For ZrHfO4 (I-4m2), the biaxial strain in the (001) plane is varied until the minimum direct gap equals 4.262 eV within 0.020 eV. Each run uses optB88-vdW in CP2K 2026.2. Structural relaxation was done in advance, with PBEsol. Only the settings -1.5, 0, +1.5 and +3 % are accessible to the calculations.

The search starts at 0 %, which gives 4.397 eV. Above target. To find the direction, the next run is made at -1.5 %, which gives 4.552 eV. A straight line through the two latest results gives about +1.3 %. The nearest setting that can be used is +1.5 %. It gives 4.254 eV. With this result inside the tolerance of the target, the search is complete.

For reference, the runs described above are listed below in order of execution.

```
strain (%)  minimum direct gap (eV)
0                             4.397
-1.5                          4.552
1.5                           4.254
```